One candidate at a time, optB88-vdW runs in CP2K look for a crystal among 9 crystals of space group P3m1 with a minimum direct gap of 1.212 eV, within 0.070 eV. Before these calculations, the crystal structures had been relaxed with PBEsol.

Each candidate's mean atomic mass is known beforehand and listed below.

\begin{tabular}{lr}
\hline
candidate & mean atomic mass (u) \\
\hline
ZrSiC2 & 35.8 \\
ZnCdTe2 & 108.2 \\
Al2GaP3 & 36.1 \\
SrAlGeH & 47.1 \\
ZnCdSe2 & 83.9 \\
GaAlN2 & 31.2 \\
Y3Al2GaN6 & 39.5 \\
Al3AsP2 & 36.3 \\
AlTlAsP & 84.3 \\
\hline
\end{tabular}

Earlier results for crystals of space group P3m1 show that a higher mean atomic mass mostly goes with a smaller minimum direct gap, which guides the choice.

The first candidate, Y3Al2GaN6, gives 1.728 eV. The result is too high. Next comes SrAlGeH, whose mean atomic mass is higher (47.1 u). It gives 1.365 eV. To come down, the next choice is ZnCdSe2, whose mean atomic mass of 83.9 u is higher. It gives 0.652 eV. Outcome: none. By the search rule and the results so far, the mean atomic mass should lie between 47.1 u and 83.9 u. No remaining candidate has a mean atomic mass in that interval. The nearest value came from SrAlGeH (1.365 eV).